## Search among crystals that contain titanium for a target formation energy

Which of 10 crystals that contain titanium has a formation energy of -0.35 eV/atom, within 0.03 eV/atom? Candidates were calculated one at a time with PET-OMat-S in UPET.

Earlier calculations had already given the mean nearest-neighbour distance of every candidate. These values are listed below.

```
candidate   structure  mean nearest-neighbour distance (Å)
TiMoGe4        P4/mmm                                 2.72
TiNbC2         P6_3mc                                 2.10
Ti4Ni7Ge6       Im-3m                                 2.48
TiCoRuSi6        I4mm                                 2.42
Zr2TiN3          P2/m                                 2.21
TiMoSi2Ge2       F222                                 2.56
TiVMoN3          Imm2                                 2.07
Ti2Al6Mo         C222                                 2.66
TiCuPtW          P4mm                                 2.64
Ti2VMn4W         R-3m                                 2.53
```

Previous results for crystals that contain titanium indicated that the formation energy mostly rose with the mean nearest-neighbour distance, those with a larger mean nearest-neighbour distance having a higher formation energy. The search followed this.

1. The first candidate was TiMoGe4, with a formation energy of -0.22 eV/atom.
2. The result was too high. Next came Ti2Al6Mo, with a smaller mean nearest-neighbour distance of 2.66 Å, which gave -0.18 eV/atom.
3. With Ti2Al6Mo, the result moved away from the target despite its mean nearest-neighbour distance. The rule of thumb did not hold here, and the search went on. Being too high, the result pointed to a smaller mean nearest-neighbour distance. TiMoSi2Ge2 (2.56 Å) was calculated next and gave -0.38 eV/atom.

This was the crystal that was sought, and the search stopped after three runs.